Selection of a crystal from films that contain phosphorus by its electron affinity

Sought: a crystal among 9 films that contain phosphorus whose electron affinity is 3.65 eV, within 0.06 eV. The electron affinity is obtained with PBE+D3(BJ) in CP2K, for one candidate at a time. Relaxation of the crystal structures had been carried out with PBEsol in advance.

For each candidate, the band gap had already been calculated. These values are collected in the table below.

| candidate | crystal structure | film | band gap (eV) |
|---|---|---|---|
| Al3P2N(11-20) | P3m1 | 5.4 Å | 0.73 |
| Al4SbAsP2(11-20) | R3m | 10.0 Å | 0.39 |
| AlBPN(010) | Cm | 6.1 Å | 1.26 |
| AlGa4AsP4(100) | Imm2 | 7.8 Å | 1.18 |
| GaInP2(110) | Pmn2_1 | 7.1 Å | 1.01 |
| In2SbP(11-20) | R3m | 6.6 Å | 0.29 |
| Al4InP5(11-20) | R3m | 5.9 Å | 0.47 |
| Ga2InAs2P(11-20) | P3m1 | 8.1 Å | 1.13 |
| BP(110) | zinc blende | 6.4 Å | 0.67 |

Among films that contain phosphorus, a larger band gap has mostly been found together with a smaller electron affinity in earlier results, and the selection was guided accordingly.

The search begins with Al3P2N(11-20), which gives 4.77 eV. A crystal with a larger band gap is required, as the last value is too high. AlBPN(010), whose band gap is 1.26 eV, yields 3.69 eV. AlBPN(010) gives 3.69 eV and thus meets the target of 3.65 eV, after two runs in total.